The pressure that gives TaS2 (CdI2 type) a chosen density

At which pressure does the density of TaS2 (CdI2 type) reach 7.887 g/cm³? A deviation of 0.040 g/cm³ is allowed. The runs use LDA in Quantum ESPRESSO. The settings at which a calculation may be performed are restricted to 0, 2, 4 and 8 GPa.

Start at 0 GPa. The result is 7.599 g/cm³.

So far the result was too low. It is known that pressure raises the density. That pointed to 2 GPa as the next setting. The run gave 7.871 g/cm³. The target is met within the tolerance. That ends the search after two runs.